Target gap between filled and empty levels 0.49 eV, tolerance 0.05 eV, among 9 antimony-doped crystals that contain arsenic. Calculations one candidate at a time, PBE in GPAW. Distance to the site's neighbours of each candidate, from earlier calculations:

| candidate | crystal structure | defect | mean distance to neighbours (Å) |
|---|---|---|---|
| GaAs | zinc blende | Sb-doped, cell of 32 atoms | 2.6314 |
| Al3AsP2 | P3m1 | Sb-doped, cell of 48 atoms | 2.5923 |
| As2Se3 | – | Sb-doped, sheet, cell of 30 atoms | 2.7491 |
| BAs | zinc blende | Sb-doped, cell of 32 atoms | 2.2183 |
| BeSnAs2 | R3m | Sb-doped, cell of 28 atoms | 2.6759 |
| In4AsP3 | Amm2 | Sb-doped, cell of 32 atoms | 2.7711 |
| Ba2NaLiAs2 | P-62m | Sb-doped, cell of 36 atoms | 3.4157 |
| Al3InAs3P | R3m | Sb-doped, cell of 48 atoms | 2.6395 |
| Ga4InAs5 | R3m | Sb-doped, cell of 30 atoms | 2.7214 |

The choice of candidate relies on earlier results for antimony-doped crystals that contain arsenic, in which a larger distance to the site's neighbours mostly came with a smaller gap between filled and empty levels. Starting with Sb-doped As2Se3, the gap between filled and empty levels comes out as 0.00 eV. Since the value is below the target, Sb-doped Al3AsP2 follows, with its smaller distance to the site's neighbours of 2.5923 Å. It gives 1.40 eV. A straight line through the last two results puts the target at a distance to the site's neighbours of about 2.6942 Å. Nearest among those left: Sb-doped BeSnAs2 (2.6759 Å), giving 0.00 eV. Linear estimate from the last two results: distance to the site's neighbours about 2.6466 Å. Closest remaining candidate Sb-doped Al3InAs3P (2.6395 Å) gives 0.90 eV. End of search, four runs in total. By the results and the rule used to choose candidates, the distance to the site's neighbours sought lies between 2.6395 Å and 2.6759 Å. No untried candidate has a distance to the site's neighbours in this window. Closest: Sb-doped Al3InAs3P, with 0.90 eV.